Among 11 single layers, a crystal with an effective electron mass of 0.101 mₑ, within 0.020 mₑ, is sought. The candidates are calculated individually with r2SCAN+rVV10 in VASP 6.6.1.

The minimum direct gap of each candidate is known from earlier calculations and is listed below.

```
candidate   minimum direct gap (eV)
PbBi2Te4                       1.52
GeSn2Se3S3                     0.88
SnSe                           1.49
SnPS3                          2.19
GeSnS3                         2.23
BiSbTe2S                       1.31
Sn2SeS                         1.81
WSeS                           1.84
GeO                            2.76
MoTe4Br                        1.33
ZrNCl                          2.45
```

Earlier results for single layers show that those with a larger minimum direct gap mostly also have a larger effective electron mass. This relation guides the choice of the next candidate. The search starts with SnSe, and the result is 0.169 mₑ. Being too high, the last result points to a smaller minimum direct gap. BiSbTe2S, with 1.31 eV, is calculated next and gives 0.112 mₑ. This is the crystal that was sought, and the search ends here.